The share of Sc replaced by Al at which the lattice parameter c of YSc3Ga2N6 (Pmm2) equals 9.0874 Å within 0.0070 Å is sought. Calculations are carried out with PET-OMAD-S in UPET. Runs are restricted to the settings 0, 33.3, 66.7 and 100 %.

Starting at 0 %, the first result is 9.3450 Å. Because the first run was placed at the end of the available range and its value was too high, the search is restricted to the settings on one side. The next run uses 66.7 %, and 9.1083 Å is obtained. Since the last change brought the value closer but not yet to the target, a run at 100 %, beyond the previous setting, is carried out and yields 9.0726 Å. The search is closed without a setting that meets the tolerance. For 66.7 % and 100 %, neighbouring settings, the results enclose the target of 9.0874 Å, but both miss it by more than allowed. 100 % gives the closer result, 9.0726 Å. From a linear fit through the two results, about 86 % is estimated for the target.